We search 16 crystals that contain tantalum for one with an effective electron mass of 1.050 mₑ, within 0.030 mₑ. One candidate at a time is calculated with PBE in VASP 6.6.1. The table below lists the minimum direct gap for each candidate. These values come from earlier calculations.

| candidate | structure | minimum direct gap (eV) |
|---|---|---|
| ScTa2AlO8 | Imm2 | 2.729 |
| KScTaBiO6 | P4mm | 2.084 |
| LaTaPb2O6 | R3 | 2.448 |
| K3TaNb2O9 | P4mm | 2.340 |
| Ba2TaAsS6 | R-3 | 0.953 |
| Na2TaNbSe6 | R3 | 0.783 |
| LaTaPb2O6 | R-3 | 2.838 |
| LiTaO3 | R3c | 3.729 |
| Ta2O5 | I4/mmm | 1.662 |
| Rb2TaNbO6 | Fm-3m | 1.695 |
| TaAu3Se3S | R3m | 0.916 |
| Y2ScTaO7 | Cmmm | 3.215 |
| Ca2TaBiO6 | I4/m | 2.534 |
| YTaPb2O6 | Amm2 | 3.155 |
| Li2TaNbS6 | Pmc2_1 | 0.599 |
| Na2TaNbO6 | Cm | 2.496 |

Earlier results for crystals that contain tantalum show that those with a larger minimum direct gap mostly have a larger effective electron mass. This rule guides the choice of the next candidate.

We start with Na2TaNbO6, which gives 0.479 mₑ. This is too low, so the next candidate should have a larger minimum direct gap. We take LiTaO3, whose minimum direct gap is 3.729 eV. It gives 1.045 mₑ. This result is within the tolerance, so this is the crystal being sought.